# LaAlO3 (cubic perovskite): finding the biaxial strain in the (110) plane that gives the wanted volume per atom

This entry records a search over biaxial strain in the (110) plane for LaAlO3 (cubic perovskite). The target is a volume per atom of 11.1 Å³, within 0.1 Å³, and each run is a PET-OMat-S calculation in UPET 0.3.1. The available runs cover -3, -1.5, 0, +1.5 and +3 % and nothing in between.

At +3 % the result is 11.6 Å³.

At this point the value was too high, and it is known that stretching a crystal usually gives it more volume. Following that, I tried +1.5 %, which gave 11.3 Å³.

A linear estimate gives about +0.5 %. The nearest available setting is 0 %, and there the value is 11.1 Å³.

That is close enough, so no further runs were needed.